**Determination of the biaxial strain in the (001) plane at which ZrTiSiGe (Pm) attains a given mean nearest-neighbour distance**

The question to be answered is at which biaxial strain in the (001) plane the mean nearest-neighbour distance of ZrTiSiGe (Pm) reaches 2.60 Å, within 0.01 Å. It is answered by calculations with PET-OMAD-S in UPET. The settings at which a calculation may be performed are restricted to -1.5, -0.75, 0, +0.75 and +1.5 %.

The search is begun at 0 %, where 2.57 Å is found. It is known that stretching a crystal usually moves its atoms apart. With the current value too low, the setting is therefore moved to +1.5 %, and 2.60 Å is obtained. The target of 2.60 Å is thus met within the tolerance, and the search is complete after two runs.